# Search among crystals of three elements for a target formation energy

The question is which of 14 crystals of three elements has a formation energy of -2.11 eV/atom, within 0.10 eV/atom. The formation energy is calculated with LDA in SIESTA 5.4.2, one candidate at a time. Known values of the mean nearest-neighbour distance from earlier calculations are listed for all candidates.

| candidate | structure | mean nearest-neighbour distance (Å) |
|---|---|---|
| AlGaS3 | R-3 | 2.3624 |
| GaIn5N6 | Cm | 2.0613 |
| TaNbO3 | Cm | 2.0567 |
| Fe2PdPt | Pmmm | 2.6227 |
| InAuO2 | R-3m | 2.0661 |
| NbPb2O4 | I4/mmm | 2.1251 |
| Li3VO4 | Pnma | 1.7834 |
| ReMoSe4 | Cm | 2.5135 |
| HfCdO3 | R-3 | 2.0561 |
| Ga4SbP3 | Amm2 | 2.3803 |
| Ga3Se2S | Cm | 2.3877 |
| Cu2WS4 | I-42m | 2.2460 |
| BeSO4 | F-43m | 1.4868 |
| InCuTe2 | I-42d | 2.6131 |

Among crystals of three elements, a larger mean nearest-neighbour distance mostly goes with a higher formation energy. Earlier results show this. The search uses it as a guide.

First, Ga3Se2S is tried. Its formation energy is -0.63 eV/atom.

The value lies above the target. So the next candidate should have a smaller mean nearest-neighbour distance. HfCdO3 is chosen, at 2.0561 Å. Its result is -3.00 eV/atom.

Linear estimate: mean nearest-neighbour distance of about 2.1806 Å. Nearest remaining candidate: NbPb2O4, at 2.1251 Å. Result: -2.13 eV/atom.

This crystal matches the target of -2.11 eV/atom. The search is complete after three runs.